The question was which of 12 point defects in crystals that contain aluminium comes to a maximum gap near the Fermi level of 1.340 eV, within 0.070 eV. I calculated the maximum gap near the Fermi level one candidate at a time with r2SCAN in the unnamed plane-wave code.

For each candidate, the distance to the site's neighbours is known from earlier calculations. Here they are:

| candidate | crystal structure | defect | mean distance to neighbours (Å) |
|---|---|---|---|
| AlInAsP | R3m | Ge-doped, +3% biaxial strain in the (0001) plane, cell of 28 atoms | 2.5585 |
| Mg2AlAgTe4 | I-42m | Ti-doped, cell of 40 atoms | 2.6988 |
| GaAlP2 | R3m | Ge-doped, cell of 28 atoms | 2.4113 |
| ScAlIn2N4 | P-42m | Hg-doped, cell of 32 atoms | 2.2984 |
| ScAlInN3 | P-3m1 | Ti-doped, cell of 48 atoms | 2.1754 |
| AlGa2Sb3 | C222_1 | 12.5% Mg | 2.7580 |
| Al4GaInN6 | Cm | O-doped, cell of 48 atoms | 2.0078 |
| AlGa5P6 | C222 | Si-doped, cell of 24 atoms | 2.3891 |
| Sc4Al2GaInN8 | P2/m | Zn-doped, cell of 32 atoms | 2.2346 |
| AlGa2N3 | Imm2 | Ti-doped, cell of 30 atoms | 2.0033 |
| Al3InN4 | P3m1 | Ge-doped, cell of 32 atoms | 1.9035 |
| AlGaInP3 | P3m1 | Zn-doped, cell of 24 atoms | 2.3829 |

The choice was guided by earlier results for point defects in crystals that contain aluminium, where those with a larger distance to the site's neighbours mostly have a smaller maximum gap near the Fermi level.

I started with Ti-doped AlGa2N3, whose maximum gap near the Fermi level came out at 3.193 eV. To bring the value down, the next candidate needed a larger distance to the site's neighbours, so I took Ti-doped Mg2AlAgTe4 (2.6988 Å), which gave 0.738 eV. From a straight line through the last two results I estimated a distance to the site's neighbours of about 2.5283 Å, and Ge-doped AlInAsP, at 2.5585 Å, was the closest one still untried. Its result was 1.258 eV. Since the result was below the target, I moved to Ge-doped GaAlP2, with a smaller distance to the site's neighbours of 2.4113 Å, and got 0.876 eV. Contrary to the rule of thumb, Ge-doped GaAlP2 took the value further from the target, which shows that the distance to the site's neighbours does not decide everything. The search went on nonetheless. Being too low, the result pointed to a crystal with a smaller distance to the site's neighbours. That was Zn-doped Sc4Al2GaInN8, at 2.2346 Å, with a result of 1.362 eV. That makes this crystal the one being looked for, and the search stops here.